Our task concerns HfPtS4 (P2/m). We look for the strain along [001] under uniaxial stress at which its density is 7.49 g/cm³, within 0.01 g/cm³. The calculations use LDA and run in GPAW. Only the following settings can be chosen for a run: -4.5, -3, -1.5 and 0 %.

First we try 0 %. We obtain 7.28 g/cm³.

The current value is too low. Here the physics helps, since stretching a crystal usually lowers its density. The next setting is therefore −3 %. It gives 7.41 g/cm³.

Draw a straight line through the last two runs. It reaches the target at about −4.8 %. The nearest available setting is −4.5 %, which gives 7.48 g/cm³.

The result is close enough to the target of 7.49 g/cm³. We can stop the search now.

Here are all the runs from this text, one per row, in the order they were made.

```
strain (%)  density (g/cm³)
0                      7.28
−3                     7.41
−4.5                   7.48
```